### Films with (010) faces: looking for a given net spin moment per atom

The task is to find which of 14 films with (010) faces has a net spin moment per atom of 0.37 μB, within 0.09 μB. We calculate the net spin moment per atom for one candidate at a time with PBEsol in Quantum ESPRESSO.

From earlier calculations we already know the mean nearest-neighbour distance of every candidate. The values are collected here:

```
candidate	crystal structure	film	mean nearest-neighbour distance (Å)
Li2MnO2F(010)	Cc	13.1 Å	1.909
V2CoSe4(010)	C2/m	5.0 Å	2.324
AlFeCo2(010)	–	8 Å, Al at the surface	2.379
Nb2CrCN2(010)	Imm2	6.5 Å	2.063
MnFeCo2(010)	Imm2	6.0 Å	2.390
FeCoNi(010)	Imm2	3.5 Å	2.382
TiNbO4(010)	Pnc2	7.0 Å	1.861
CrF2(010)	P2_1/c	6.9 Å	1.958
TaCrO4(010)	Cmmm	9.8 Å	1.937
CoNiPt(010)	Imm2	8.9 Å	2.487
CoNi2Pt2(010)	Imm2	5.4 Å	2.449
Fe3Co2(010)	Fmmm	7.9 Å	2.386
Fe3Co(010)	Cmmm	7.9 Å	2.393
FeCo(010)	–	8 Å, Fe at the surface	2.379
```

For films with (010) faces, earlier results suggest that the mean nearest-neighbour distance and the net spin moment per atom rise together: a larger mean nearest-neighbour distance mostly means a larger net spin moment per atom. The choice of candidate follows this rule. Our first candidate, CoNi2Pt2(010), gives a net spin moment per atom of 0.82 μB. The value is above the target, so we go to a smaller mean nearest-neighbour distance. AlFeCo2(010), with 2.379 Å, gives 1.25 μB. The result for AlFeCo2(010) breaks the rule of thumb, a reminder that the mean nearest-neighbour distance is not the only factor. The search continues. We are above the target. The next crystal, Nb2CrCN2(010), has a smaller mean nearest-neighbour distance (2.063 Å) and gives 0.35 μB. This is the crystal we were looking for, so the search stops here.